# Reaching a target uniaxial stress in Co2Ir (CdI2 type) through the strain along [0001] under uniaxial stress

The question is at which strain along [0001] under uniaxial stress the uniaxial stress of Co2Ir (CdI2 type) reaches -8.03 GPa, within 1.00 GPa. I answered it with MACE-MPA-0 calculations in MACE. Only -2.4, -1.2, +1.2 and +2.4 % are available as settings for the runs.

At +2.4 %, the first calculation gives 8.72 GPa.

So far the value is too high. The next setting follows from the fact that more stretching needs more tensile stress, which points to -1.2 %. Its result is -4.81 GPa.

The straight line through the two most recent points crosses the target at about -2.1 %. Running at -2.4 %, the nearest option, gives -9.82 GPa.

Neither -2.4 % nor -1.2 % gets within the tolerance of the target value -8.03 GPa, although the target lies between their results and no setting lies between them. -2.4 % is nearer, at -9.82 GPa. Linear interpolation between the two gives about -2.0 %.